The aim is to locate the biaxial strain in the (0001) plane for which the density of C (P6_3/mmc) comes to 3.45 g/cm³ within 0.01 g/cm³, using LCBOP in LAMMPS. Runs are only possible at -2, -1, 0, +1 and +2 %, so the answer has to come from one of those settings.

A first calculation at 0 % comes out at 3.52 g/cm³. Because stretching a crystal usually lowers its density, a result that is too high points toward +1 %. Running that setting gives 3.45 g/cm³. That is within the tolerance of the target, so the search stops here.